We looked for a crystal among 9 crystals of three elements whose band gap is 4.026 eV, with a tolerance of 0.200 eV. Each candidate was calculated in turn with r2SCAN in VASP. Before these calculations, the crystal structures had been relaxed with PBE. For every candidate the mean atomic mass is already known, and we list it here.

```
candidate         mean atomic mass (u)
MnCu3Sb2 (P4mm)                     82
ScAl2N3 (Cm)                        23
Ni4Te3Se (P-6m2)                    87
Ge2SnTe3 (C2/m)                    108
Pb5TeS4 (R-3m)                     129
HfNbO4 (I-4m2)                      56
LiCuCl2 (P3m1)                      35
ZrWC (P3m1)                         96
YAlO3 (Cm)                          33
```

Previous results for crystals of three elements suggest that the mean atomic mass and the band gap tend to move in opposite directions: a higher mean atomic mass mostly means a smaller band gap. We let this guide our choice.

1. For HfNbO4, our first candidate, we get a band gap of 0.000 eV.
2. The value is below the target, so we picked ScAl2N3, which has a lower mean atomic mass (23 u). Its result is 4.014 eV.

Since this is within the tolerance of the target, we can stop here.